Among 12 films that contain phosphorus, we want one whose ionisation energy is 6.11 eV, within 0.02 eV. The ionisation energy is calculated for each candidate in turn, with HSE06@PBE in GPAW 26.7.0. The geometries were taken as relaxed with PBE, a different method from the one used for these results. From earlier calculations, the candidates have the following values of band gap:

| candidate | crystal structure | film | band gap (eV) |
|---|---|---|---|
| Al4Ga2As3P3(100) | – | 8 Å, P at the surface | 1.93 |
| GaInP2(11-20) | P3m1 | 4.0 Å | 2.63 |
| AlGa2AsP2(11-20) | P3m1 | 7.9 Å | 1.92 |
| AlGa2In3As3P3(10-10) | P31m | 6.2 Å | 1.52 |
| Ga6AsP5(100) | C2 | 17.6 Å | 1.70 |
| AlIn2As2P(010) | Cm | 4.2 Å | 2.46 |
| Al6Sb2AsP3(100) | C2 | 12.3 Å | 1.51 |
| Al2AsP(11-20) | R3m | 6.0 Å | 1.01 |
| Al2GaInP4(010) | Cm | 4.0 Å | 2.80 |
| AlGaInP3(11-20) | P3m1 | 8.0 Å | 2.09 |
| LiP5(100) | Pna2_1 | 15.7 Å | 1.44 |
| AlIn3P4(010) | Cm | 10.3 Å | 1.80 |

For films that contain phosphorus, earlier results point to a trend: the band gap and the ionisation energy mostly rise together. So a larger band gap suggests a higher ionisation energy, and we pick accordingly.

First up is AlGa2AsP2(11-20), with an ionisation energy of 5.78 eV.

Since the value is too low, we try AlIn2As2P(010), which has a larger band gap of 2.46 eV. Result: 5.79 eV.

We fell short, so the next pick has a larger band gap. That is Al2GaInP4(010), with 2.80 eV, giving 6.25 eV.

Linear estimate from the last two results: a band gap of about 2.70 eV. Among the candidates left, GaInP2(11-20) is closest (2.63 eV) and gives 6.14 eV.

That wraps up the search. Going by the results so far and the rule we used to guide it, the crystal we want should have a band gap between 2.46 eV and 2.63 eV, but none of the untried candidates falls in that range. The closest result was GaInP2(11-20)'s, at 6.14 eV.